Target: a lattice parameter c of 6.384 Å ± 0.003 Å for Mg2Cd2Te3Se (C2), by adjusting the share of Te replaced by Sb. Calculations: r2SCAN, the unnamed code. The calculations can be run at 0, 5.56, 8.33 and 16.67 % and at no other settings.

At 8.33 %, the calculation gives 6.336 Å. That is too low, and one run does not show which way to go, so a second run is made at 0 %. It gives 6.390 Å. The runs at 0 % and 8.33 % lie on either side of the target. A run at 5.56 % in between gives 6.382 Å. This matches the target of 6.384 Å within tolerance. The search stops after three runs.